### LaAlO3 (R-3c): setting the volume per atom by pressure

Target: a volume per atom of 10.383 Å³ for LaAlO3 (R-3c), within 0.050 Å³. The setting varied is pressure, and each run uses PBEsol in VASP. Runs can be performed only at 0, 3, 6 and 12 GPa.

The search starts at 12 GPa, which gives 10.219 Å³. So far the value is too low. It is known that pressure lowers the volume per atom. Accordingly, 3 GPa is tried next and gives 10.632 Å³. A linear estimate from the last two runs puts the target near 8.4 GPa. The closest setting available, 6 GPa, gives 10.485 Å³. Between 6 GPa and 12 GPa the result crosses 10.383 Å³, but no available setting gets close enough. The nearer of the two is 6 GPa (10.485 Å³). A straight-line estimate places the target at about 8.3 GPa.

Table of runs, in order of execution:

| pressure (GPa) | volume per atom (Å³) |
|---|---|
| 12 | 10.219 |
| 3 | 10.632 |
| 6 | 10.485 |